I look for the biaxial strain in the (0001) plane at which the in-plane stress of CoTe (NiAs type) comes to -2.846 GPa, within 0.300 GPa, using PBE in CP2K. The available settings are -1.5, -0.75, +0.75 and +1.5 %, and I have no runs between them.

I start at +0.75 %, which gives 1.424 GPa. The last result was too high. Since more stretching needs more tensile stress, the target lies toward -0.75 %, and that run gave -1.485 GPa. The last two runs, joined by a straight line, point to about -1.45 %. I take -1.5 % as the nearest setting and obtain -3.010 GPa. This falls within the tolerance, so I ended the search.